**Minimum direct gap as a selection criterion for crystals that contain sulfur**

Among 14 crystals that contain sulfur we look for a crystal whose minimum direct gap is 0.4 eV to within 0.1 eV. Each candidate is calculated separately with r2SCAN+D3(BJ), using VASP. Values of mean nearest-neighbour distance, known from earlier calculations, are as follows for each candidate.

| candidate | structure | mean nearest-neighbour distance (Å) |
|---|---|---|
| Al8Te2Se3S3 | Cm | 2.42 |
| Ga8Te3Se3S2 | Pm | 2.45 |
| ZrHfTiS6 | R3 | 2.47 |
| Sc2Te2S | Cm | 2.71 |
| In8Te4Se3S | P3m1 | 2.73 |
| In2S3 | Cmc2_1 | 2.48 |
| NaAg2PS4 | I-42m | 2.26 |
| MoS2 | P6_3/mmc | 2.40 |
| W2SeS3 | P2_1/m | 2.42 |
| W2Se3S | P-6m2 | 2.50 |
| In4SeS3 | P1 | 2.57 |
| InPS4 | I222 | 2.13 |
| Sb2S3 | P-3m1 | 2.70 |
| WSeS | P-6m2 | 2.47 |

For crystals that contain sulfur, earlier results suggest that a larger mean nearest-neighbour distance usually comes with a smaller minimum direct gap, so the choice follows that trend.

The calculation for Al8Te2Se3S3, the first candidate, gives a minimum direct gap of 1.6 eV. The result is above the target. The next candidate should have a larger mean nearest-neighbour distance, and Sb2S3 (mean nearest-neighbour distance 2.70 Å) gives 0.6 eV. This is too high, so a crystal with a larger mean nearest-neighbour distance is taken next: In8Te4Se3S, with 2.73 Å. It gives 0.4 eV. This matches the target of 0.4 eV within the tolerance. The crystal sought has been found.